The task is to find the biaxial strain in the (001) plane that gives Fe2Co3Pt3 (P-4m2) a density of 14.01 g/cm³, to within 0.01 g/cm³. The density is calculated with CHGNet 0.3.0 in the chgnet package. Runs are possible at -1.6, -0.8, 0, +0.8 and +1.6 % and at no other setting.

The search starts at +1.6 %, where the value is 13.85 g/cm³. The value so far is too low. It is known that stretching a crystal usually lowers its density. The next setting is therefore +0.8 %, on the side this points to. It gives 13.90 g/cm³.

A linear estimate from the last two runs puts the target near -0.96 %. We run at -0.8 %, the closest available setting, and obtain 13.97 g/cm³. A straight line through the last two runs reaches the target at about -1.71 %. The nearest available setting is -1.6 %, and it gives 14.01 g/cm³. With this result the target is met within the tolerance. In total the search took four runs.